## Which of the crystals of three elements has the effective electron mass we want

The goal is to find, among 15 crystals of three elements, one with an effective electron mass of 0.601 mₑ to within 0.030 mₑ. We compute the effective electron mass candidate by candidate, using LDA in GPAW.

Earlier calculations have the band gap for all the candidates, listed below.

| candidate | structure | band gap (eV) |
|---|---|---|
| HfNiSn | half-Heusler | 0.418 |
| CdPbS2 | P-4m2 | 0.915 |
| Li2TeO3 | Cc | 2.667 |
| HfGeO4 | P-4m2 | 1.130 |
| LuAsO4 | I4_1/amd | 3.770 |
| Al2GaAs3 | Cmc2_1 | 1.234 |
| NaScO2 | R-3m | 4.020 |
| SiPbF6 | R-3 | 5.498 |
| ZnGa2S4 | I-4 | 2.279 |
| ZrSO | P2_13 | 2.286 |
| Mg3Te2Se | P3m1 | 1.822 |
| ZrHfO4 | Pc | 3.735 |
| CsTlCl3 | Fm-3m | 0.364 |
| GaInS3 | Cm | 0.895 |
| LiIO3 | P6_3 | 2.630 |

Here is what guides the choice: among crystals of three elements, a larger band gap mostly goes with a larger effective electron mass, going by earlier results.

First up is Li2TeO3, at 0.975 mₑ. The value is too high. A crystal with a smaller band gap is taken next, HfGeO4 (1.130 eV), and gives 0.261 mₑ. A straight line through the last two results puts the target at a band gap of about 1.862 eV. Of the candidates left, Mg3Te2Se is nearest, at 1.822 eV, and gives 0.187 mₑ. So Mg3Te2Se is a step the wrong way, which tells us there's more to this than the band gap. We are below the target, so we go to LiIO3, whose band gap of 2.630 eV is larger. This gives 0.583 mₑ. This is the crystal that meets 0.601 mₑ, and we stop.